Calculations with r2SCAN in VASP are used to identify, among 15 crystals of three elements, a crystal with a mean nearest-neighbour distance of 1.892 Å, within 0.040 Å. Candidates are taken one at a time.

The following table gives the known mean atomic mass of every candidate.

```
candidate  structure  mean atomic mass (u)
PdIrGe        P4/nmm                   124
PdPtSi         I-4m2                   110
TaNb3O10          Pm                    44
Ga2InAs3      Cmc2_1                    80
TaMoC2         P-6m2                    75
MnCrTe2       P4/mmm                    91
CaRuO3        I4/mcm                    38
Cd2TeS        P4/mmm                    96
KHgSb       P6_3/mmc                   120
SrCu2As2       P-3m1                    73
Si5PbN8         R-3m                    33
NbAl10Mo         R-3                    38
NbBC2           P3m1                    32
Zr3SiO8         Amm2                    36
Al3BiAs2        Imm2                    73
```

In selecting candidates, use was made of the observation that crystals of three elements with a higher mean atomic mass mostly have a larger mean nearest-neighbour distance, according to earlier results.

The first candidate is PdPtSi, with a calculated mean nearest-neighbour distance of 2.465 Å.

The result lies above the target, so SrCu2As2, whose mean atomic mass is lower at 73 u, is calculated next. It yields 2.535 Å.

The calculation for SrCu2As2 moved the result away from the target, in contradiction to the rule of thumb. The mean atomic mass alone does not decide the outcome, and further candidates are calculated. Since the result is too high, NbBC2 is chosen next for its lower mean atomic mass of 32 u. Its calculated value is 1.849 Å.

A linear estimate from the last two results places the target near a mean atomic mass of 35 u. The closest remaining candidate is Zr3SiO8 (36 u), which gives 1.912 Å.

Its value lies within the tolerance, and it is thus the crystal sought.